For Pd3Sn (Cu3Au type) I look for the biaxial strain in the (111) plane that brings the in-plane stress to -10.483 GPa within 0.900 GPa. The runs are PBEsol calculations done in CP2K 2026.2. Calculations can be done at -3, -1.5, +1.5 and +3 % and at no other settings.

At +1.5 % the result is 3.934 GPa. I next try -1.5 %, because the current value is too high and more stretching needs more tensile stress. The run gives -4.973 GPa. The linear estimate through the last two points is -3.4 %. Taking the nearest available setting, -3 %, I obtain -10.988 GPa. The result falls inside the tolerance, and I stop the search at this point.